For YRu2P2 (I4/mmm), the strain along [001] under uniaxial stress is varied until the volume per atom comes within 0.02 Å³ of 15.58 Å³. All runs use PBE in the unnamed plane-wave code. The choice of setting is limited to -2, -1, 0, +1 and +2 %.

At 0 %, the first result is 15.75 Å³. So far the result is too high. Since stretching a crystal usually gives it more volume, the search moves to -2 %. The value there is 15.57 Å³. That is within the allowed distance from 15.58 Å³. The search is complete. Interpolating between runs gives about -1.89 % for exactly 15.58 Å³.